**Screening crystals of space group P3m1 that contain sulfur by band gap**

Among 13 crystals of space group P3m1 that contain sulfur, the aim is to find one with a band gap of 2.294 eV, within 0.100 eV, by calculating the band gap with G0W0@LDA in ABINIT for one candidate after another. Prior to the calculations, PBE was used to relax the crystal structures. For every candidate the mean atomic mass is already known, as listed below.

```
candidate  mean atomic mass (u)
Zn2SeS                    60.45
ZnCdSeS                   72.21
ScCuS2                    43.16
Cd2SeS                    83.96
Mg3Se2S                   43.82
Ga2CS                     45.88
Mg2SeS                    39.91
CdZnS2                    60.48
Zn3Se2S                   64.36
ZnPb2S3                   95.99
CaBe2CS                   20.43
Cd3Se2S                   87.87
Al2CS                     24.51
```

For crystals of space group P3m1 that contain sulfur, earlier results indicate that the band gap is mostly smaller where the mean atomic mass is higher. The search uses this as a guide.

First comes ZnPb2S3, with a band gap of 1.664 eV. The value falls short, so the choice falls on a lower mean atomic mass: Cd2SeS (83.96 u) yields 1.194 eV. The result for Cd2SeS went the wrong way, which shows that the mean atomic mass is not the only thing that counts. The search continues from here. Since the result is too low, the next candidate has a lower mean atomic mass. This is Zn2SeS, at 60.45 u, and it gives 2.125 eV. With the result below the target, Ga2CS is chosen for its lower mean atomic mass of 45.88 u. It gives 1.689 eV. Here the rule of thumb fails: Ga2CS moved the result away from the target, and the mean atomic mass is clearly not all that counts. The search proceeds. Next, because the value is too low, comes CaBe2CS, whose mean atomic mass of 20.43 u is lower. Its result is 2.243 eV. Since this is within the tolerance of the target value, this crystal is the one that was looked for, found after five runs.